The task: find, among 9 crystals that contain carbon, a crystal whose minimum direct gap equals 1.36 eV to within 0.10 eV. PBEsol+D3 calculations in GPAW handle one candidate at a time. We take the crystal structures from an earlier relaxation with PBEsol. The mean atomic mass is known beforehand for every candidate, as the table shows.

```
candidate     structure  mean atomic mass (u)
Mg2C       antifluorite                 20.21
Be2C       antifluorite                 10.01
CaCO3              R-3c                 20.02
CdCO3              R-3c                 34.48
SiC            wurtzite                 20.05
SiC         zinc blende                 20.05
CS2                Ima2                 25.38
Se2C               Ima2                 56.65
MgCO3              R-3c                 16.86
```

We let earlier results guide the choice: for crystals that contain carbon, the minimum direct gap is mostly smaller where the mean atomic mass is higher.

A first calculation for Be2C yields 4.21 eV.

That is too high, so we take a crystal with a higher mean atomic mass: CdCO3, with 34.48 u. It gives 3.67 eV.

Too high, so we turn to a higher mean atomic mass and pick Se2C (56.65 u). The result is 1.36 eV.

With this the target 1.36 eV is reached, and this crystal is our answer. The search uses three runs.